Using PBEsol in VASP, I calculate the effective electron mass of one candidate at a time until one of 10 crystals of 5 elements reaches 0.49 mₑ, within 0.02 mₑ. From earlier calculations I already know the band gap of each candidate:

```
candidate       structure  band gap (eV)
CsRbNa2Be2F8           P3            6.3
Al3Ga2InAs2P4          Cm            1.2
Ca2MgCd2HgO6           Cm            0.8
Rb2InAgBr3Cl3        Fmm2            0.3
Y2Al3GaIn2O12          R3            3.2
KPH2SO3                Cm            4.6
BaGaBO3F2          P6_3/m            5.2
AlGaIn3AsP4            Cm            0.8
Mg2Ag4Ge2Te5S3         P1            0.4
VPb2Se2ClO8          P2_1            1.3
```

I choose the next candidate using a trend from earlier results: in crystals of 5 elements, a larger band gap mostly comes with a larger effective electron mass.

The first candidate is KPH2SO3. Its effective electron mass comes out as 0.45 mₑ.

To bring the value up, I go to a crystal with a larger band gap: BaGaBO3F2 (5.2 eV). It gives 0.49 mₑ.

This candidate is the one I wanted, found after two runs.